Among 11 crystals that contain lead, we want one whose band gap comes to 1.18 eV, within 0.09 eV. The calculations use LDA in GPAW 26.7.0, one candidate at a time. Before these calculations, the crystal structures had been relaxed with a different method, PBE. For every candidate, the mean atomic mass is known in advance:

| candidate | mean atomic mass (u) |
|---|---|
| Zr2TiPb3O9 (Amm2) | 66.4 |
| GePb (P3m1) | 139.9 |
| Sr2HfPbO6 (P4/m) | 65.7 |
| Pb3Se2S (Immm) | 135.3 |
| BaZn4Pb7S12 (Pm) | 93.1 |
| Ge7Pb5 (P3) | 128.7 |
| Cd3Sn2PbS6 (Pm) | 81.2 |
| Pb3C (P-4m2) | 158.4 |
| Pb2TeS (P4/mmm) | 143.5 |
| HfTiPb2O6 (I4/m) | 73.7 |
| SnPb2O4 (P4_2/mbc) | 85.3 |

Earlier results tell us something useful about crystals that contain lead: when the mean atomic mass is higher, the band gap is mostly smaller. This guides which candidate we pick.

1. For HfTiPb2O6, the first one we try, the band gap is 2.14 eV.
2. Since the result is too high, the next candidate should have a higher mean atomic mass. We take BaZn4Pb7S12 (93.1 u) and get 1.22 eV.

This crystal matches the target of 1.18 eV, so we are done after two runs.